# Selection among crystals that contain aluminium by minimum direct gap

Candidates are calculated one after another until one has a minimum direct gap of 4.2 eV, within 0.1 eV. The pool holds 10 crystals that contain aluminium. The method is HSE06 in VASP 6.6.1.

Each candidate has a volume per atom from earlier calculations. These values are collected in the table.

```
candidate    structure  volume per atom (Å³)
AlGaAsP           Pmm2                 21.61
AlCuS2        P6_3/mmc                 18.60
AlAgO2        P6_3/mmc                 11.04
Sr2VAlO6         Fm-3m                 10.88
AlAgSe2          I-42d                 24.74
NaAlCd2Te4       I-42m                 34.83
AlGa2N3           P3m1                 11.04
ScAlO3            R-3c                  9.42
AlCdNO          Pmc2_1                 12.78
AlAgSeS     I2_12_12_1                 22.97
```

The choice of candidate follows a rule for crystals that contain aluminium. In earlier results, a larger volume per atom mostly came with a smaller minimum direct gap.

The first candidate is AlCdNO. Its minimum direct gap comes out as 2.7 eV. The value is too low. The search moves to a smaller volume per atom. For ScAlO3, with 9.42 Å³, the result is 5.8 eV. This is above the target. The next candidate should have a larger volume per atom. The choice is AlAgO2 (11.04 Å³), which gives 4.2 eV. This is the crystal sought. The search stops after three runs.